Calculations with PBEsol0 in VASP were used to find at which strain along [111] under uniaxial stress the minimum direct gap of Ba2ZrPbO6 (Fm-3m) came to 4.621 eV, within 0.005 eV. Structural relaxation had been carried out earlier with a different method, r2SCAN. At no setting other than -1, -0.5, 0, +0.5 and +1 % was a run possible.

The search began at 0 %, where the calculation gave 4.595 eV. The result was too low, and by itself it could not show the direction to take. A run at -0.5 % followed and gave 4.620 eV. This lay within the tolerance, and no further settings were tried.